## Finding the biaxial strain in the (001) plane at which Y2C3N6 (C2/m) reaches a target band gap

For Y2C3N6 (C2/m), which biaxial strain in the (001) plane brings the band gap to 2.205 eV, within 0.010 eV? We calculate it with LDA, using CP2K 2026.2. The available runs are at -4.5, -3, -1.5 and 0 % only.

The first run, at 0 %, gives 2.269 eV. The first run used an end of the available range and gave a value above the target. Only settings on one side remain, so −3 % is run next. It gives 2.122 eV. A straight line through the last two runs reaches the target at about −1.3 %. The nearest available setting is −1.5 %, and it gives 2.202 eV. That is inside the tolerance. No further runs are needed.